We asked at which biaxial strain in the (0001) plane the volume per atom of MgZnO2 (R3m) reaches 12.695 Å³, to within 0.030 Å³, and answered this with PET-OMat-S calculations in UPET 0.3.1. The setting can take only the values -1.2, 0, +1.2 and +2.4 %, and no other values were available for the calculations.

A first run at 0 % gives 12.312 Å³. Our value is too low. We know that stretching a crystal usually gives it more volume, so the next setting to try is +2.4 %, and it yields 12.706 Å³. With this, the target of 12.695 Å³ is met within the tolerance, and the search is finished after two runs. If one interpolates between the runs, 12.695 Å³ is reached exactly at roughly +2.33 %.